The task is to find which of 15 crystals that contain iron has a volume per atom of 13.074 Å³, within 0.300 Å³. The volume per atom is calculated for one candidate at a time with MACE-MPA-0 in MACE.

The mean atomic mass of each candidate is already known and is listed below.

```
candidate            mean atomic mass (u)
YFeNi4Se8 (F-43m)                   72.24
FeGe (NiAs type)                    64.24
AlFeCo2 (Cmmm)                      50.17
FeCoNi2B4 (Pmm2)                    34.43
TiFe2Co2Ni7 (P-4m2)                 57.36
FeCo3Si4 (R3)                       43.12
Li2Fe3TeO8 (P6_3mc)                 31.21
FeCoPd (P-3m1)                      73.73
MnFe2Co7Pt2 (Pmm2)                  80.78
Fe2Pt (R32)                        102.26
FeNiB2 (I4_1md)                     34.04
Ga2Fe3Ag3 (Pmmm)                    78.82
FeCo2Ni4Cu (Pmm2)                   59.00
Fe3Au (Cu3Au type)                  91.13
HfFe2 (cubic Laves)                 96.73
```

Within crystals that contain iron, earlier results associate a higher mean atomic mass mostly with a larger volume per atom, which guides the choice. Starting with Li2Fe3TeO8, the calculated volume per atom is 11.210 Å³. The result is too low. The next candidate therefore has a higher mean atomic mass: FeCo3Si4, at 43.12 u, which gives 10.680 Å³. The result for FeCo3Si4 moved away from the target, contrary to the rule of thumb, so the mean atomic mass alone does not determine the outcome. The search continues. With the value too low, the next choice is FeCo2Ni4Cu, whose mean atomic mass of 59.00 u is higher. The calculation gives 11.219 Å³. This is below the target, so a crystal with a higher mean atomic mass is taken next: YFeNi4Se8, with a mean atomic mass of 72.24 u. It gives 20.780 Å³. From the last two results, a linear estimate locates the target at a mean atomic mass of about 61.57 u. FeGe, at 64.24 u, is the closest candidate left and gives 13.229 Å³. The result agrees with the target of 13.074 Å³ within the tolerance, and this crystal is therefore the one that was sought.